We search for the thickness of a film with (0001) faces that brings the minimum direct gap of SiO2 (P3_221) to 3.784 eV, with a tolerance of 0.010 eV. Each run uses LDA in Quantum ESPRESSO 7.5. The geometries used here come from earlier relaxations with PBEsol. Only the settings 5.4, 9.1, 12.7 and 16.3 Å are available for runs.

At 9.1 Å, the first calculation yields 3.689 eV. Too low, but a single point does not tell the direction. The second run, at 16.3 Å, gives 3.785 eV. The result lies within the tolerance, and the target of 3.784 eV is met after two runs.